The question addressed here is at which share of Ni replaced by Pt the density of NiSiGe (P4/mmm) equals 7.7 g/cm³ to within 0.3 g/cm³. Calculations with MACE-MPA-0 in MACE are used to answer it. The available runs are restricted to the settings 0, 25, 62.5, 75 and 100 %.

A first calculation at 100 % gives 9.4 g/cm³. Because the initial run was made at the extreme setting and its value was too high, the search could continue in one direction only. At 75 % the value is 8.6 g/cm³. From the last two runs, a linear estimate puts the target at approximately 47 %. The next run is therefore at 62.5 %, the nearest setting available, and gives 8.2 g/cm³.

The direction of the last step was correct, but the target was not reached. Continuing to 0 % gives 6.0 g/cm³. The results at 0 % and 62.5 % enclose the target. A run at the intermediate setting 25 % gives 6.9 g/cm³. No available setting reproduces the target of 7.7 g/cm³ within the tolerance. It lies between the results for the neighbouring settings 25 % and 62.5 %, of which 62.5 % is closer, with 8.2 g/cm³. Linear interpolation between the two gives about 48 %.